Band gap of ZrWO5 (I4mm) as a function of pressure

The question is which pressure brings the band gap of ZrWO5 (I4mm) to 1.421 eV, with a tolerance of 0.006 eV. It is answered with PBE calculations in GPAW. Geometries come from a prior relaxation with PBEsol. Only the following settings can be computed: 0, 1.5, 3, 4.5 and 6 GPa.

The initial run is at 1.5 GPa. It gives 1.450 eV. Too high so far. To find out which way to go, a second run is made at 4.5 GPa, with the result 1.508 eV. A straight line through the last two runs reaches the target at about 0.0 GPa. The nearest available setting is 0 GPa, which gives 1.424 eV. This run is within the tolerance. No further settings are tried.